Using PET-OMAD-S in UPET 0.3.1, the share of As replaced by P was adjusted from run to run to bring the density of AlGaIn2As4 (Cm) to 5.146 g/cm³, within 0.050 g/cm³. The available settings are limited to 0, 25, 75 and 100 %.

A first calculation at 75 % returns 4.395 g/cm³. Being too low, the first result leaves the direction open. A second run at 100 % returns 4.119 g/cm³. On a straight-line estimate the target falls at about 7 %, so the next run is at the nearest setting, 0 %. It gives 5.119 g/cm³. This meets the target within the tolerance, and the search finished after three runs.